**Which of the crystals of space group P4/mmm has the Young's modulus we want**

Goal: find, among 12 crystals of space group P4/mmm, a crystal with a Young's modulus of 116 GPa, within 8 GPa. We run PET-OMat-S in UPET 0.3.1 on one candidate at a time.

Earlier calculations give us the mean nearest-neighbour distance for each candidate, listed here:

| candidate | mean nearest-neighbour distance (Å) |
|---|---|
| Ag2PtIr | 2.74 |
| NbGa2Ni9 | 2.53 |
| Al7Cu2Ru5 | 2.58 |
| TiAl4Ag2Mo | 2.73 |
| Fe6CoNi | 2.46 |
| ZrNiSi2 | 2.72 |
| CsNaAu2 | 3.21 |
| MgCoO2 | 1.99 |
| Al2CuAg | 2.76 |
| Al4Ni2AgRh | 2.58 |
| CsMg4P3 | 2.73 |
| CsKAu2 | 3.55 |

In crystals of space group P4/mmm, the trend from earlier results is that the Young's modulus is mostly lower where the mean nearest-neighbour distance is larger. We'll let that guide the choice.

1. Starting with ZrNiSi2, the result is 145 GPa.
2. The value being too high, the search turns to Ag2PtIr, which has a larger mean nearest-neighbour distance (2.74 Å). Its calculated value is 114 GPa.

That matches the target of 116 GPa within the tolerance, so this crystal is the one we wanted.